Screening films that contain oxygen by ionisation energy

The question is which of 15 films that contain oxygen has an ionisation energy of 7.20 eV, within 0.09 eV. We calculate the ionisation energy one candidate at a time, with PBE in VASP. For the structures themselves we relied on a previous relaxation with PBEsol.

Before choosing, we list the band gap of each candidate, which earlier calculations have already provided.

\begin{tabular}{lrrr}
\hline
candidate & crystal structure & film & band gap (eV) \\
\hline
NbGaO4(010) & Cmmm & 6.7 Å & 2.9 \\
SiGeO4(010) & Cmmm & 12.3 Å & 2.4 \\
Au2O3(010) & Fdd2 & 9.6 Å & 0.2 \\
AlHO2(010) & Pnma & 7.1 Å & 3.9 \\
HfSnO4(100) & Cmmm & 13.6 Å & 1.5 \\
BaSr4O5(010) & Immm & 10.4 Å & 2.3 \\
Zn2SO(110) & P4/mmm & 4.7 Å & 1.4 \\
HfTiO4(010) & P2\_12\_12 & 7.6 Å & 2.6 \\
MgGeO3(100) & C2/m & 6.2 Å & 3.6 \\
NbAlO4(100) & C2/m & 17.4 Å & 3.2 \\
HfSiO4(110) & F-43m & 11.6 Å & 0.8 \\
TaNbO5(010) & Cm & 3.8 Å & 2.8 \\
ZrO2(101) & P4\_2/nmc & 8.8 Å & 3.7 \\
MgZn2O3(11-20) & P3m1 & 9.7 Å & 1.6 \\
NaNbO3(11-20) & R3c & 8.2 Å & 2.8 \\
\hline
\end{tabular}

For films that contain oxygen, earlier results suggest that where the band gap is larger, the ionisation energy is mostly higher as well. That points us toward the next candidate.

First we calculate TaNbO5(010) and obtain 6.70 eV. That is too low, so we turn to a crystal with a larger band gap: MgGeO3(100), whose band gap is 3.6 eV. It gives 7.87 eV. A straight line through the last two results puts the target at a band gap of about 3.1 eV. Of the remaining candidates, NbAlO4(100) comes nearest (3.2 eV), and it gives 7.64 eV. Too high. The next candidate, NbGaO4(010), has a smaller band gap of 2.9 eV and gives 7.23 eV. This is the crystal we were looking for, and the search ends here.